I want to find the biaxial strain in the (010) plane at which Fe3NiB4 (Imm2) has a volume per atom of 8.097 Å³, within 0.010 Å³. For this, I run SevenNet-l3i5 calculations in SevenNet 0.13.0. I can run the calculations only at the following settings: -1.2, 0, +1.2 and +2.4 %.

At −1.2 %, the first calculation yields 7.936 Å³. So far the value is too low. It is known that stretching a crystal usually gives it more volume. I therefore choose 0 % as the next setting and obtain 8.021 Å³. The linear estimate from the last two runs is about +1.1 %. The closest setting is +1.2 %. It gives 8.094 Å³. This is within the tolerance, so I stop here.